# A crystal with a target bulk modulus among crystals with the wurtzite structure

Among 10 crystals with the wurtzite structure, the aim is one with a bulk modulus of 211.1 GPa, within 7.0 GPa. Candidates are calculated one after another with rev-vdW-DF2 in VASP. Below is the mean nearest-neighbour distance of each candidate, taken from earlier calculations.

```
candidate  mean nearest-neighbour distance (Å)
AlSb                                     2.684
SiC                                      1.890
BP                                       1.960
CdTe                                     2.843
BN                                       1.565
AlN                                      1.896
ZnO                                      1.989
CdSe                                     2.664
CdO                                      2.210
InN                                      2.173
```

For crystals with the wurtzite structure, earlier results show a lower bulk modulus mostly in those with a larger mean nearest-neighbour distance. The search follows this.

The search begins with ZnO, whose bulk modulus is 136.7 GPa. Too low. I moved to a smaller mean nearest-neighbour distance with BN (1.565 Å), which gives 378.2 GPa. A straight line through the last two results puts the target at a mean nearest-neighbour distance of about 1.858 Å. Of those left, SiC comes nearest (1.890 Å), and it gives 215.5 GPa. So this crystal is the one that was wanted, and no further candidates need to be checked.